Which of 10 crystals of space group Pm has a band gap of 1.2 eV, within 0.1 eV? The band gap is calculated for one candidate at a time, with GLLB-SC in GPAW. The structures used here were relaxed with PBE before these calculations were made.

For each candidate, the known mean atomic mass is shown in the table.

```
candidate      mean atomic mass (u)
GeSn5N8                        55.6
Cd3PbSe2S2                     95.8
Si3GePb2N8                     48.8
Zn2Hg2SeS3                     88.4
MgZn3SeS3                      49.4
ZrSi2N4                        29.1
AlGaIn6N8                      56.1
Si3GeSnPbN8                    42.5
AlGa3In4As2P6                  64.4
Na2SbH2Cl                      34.2
```

Earlier results for crystals of space group Pm show a trend. Those with a higher mean atomic mass mostly have a smaller band gap. We use this to guide the choice.

ZrSi2N4 is the first candidate. It gives 4.0 eV.

Since the value is too high, we move to a higher mean atomic mass. The candidate is Zn2Hg2SeS3 (88.4 u), which gives 0.6 eV.

The result is below the target. The next choice is AlGa3In4As2P6, with a lower mean atomic mass of 64.4 u. It gives 0.7 eV.

Since the value is too low, we move to a lower mean atomic mass. The candidate is GeSn5N8 (55.6 u), which gives 1.2 eV.

This is the crystal we were looking for. No more candidates are needed.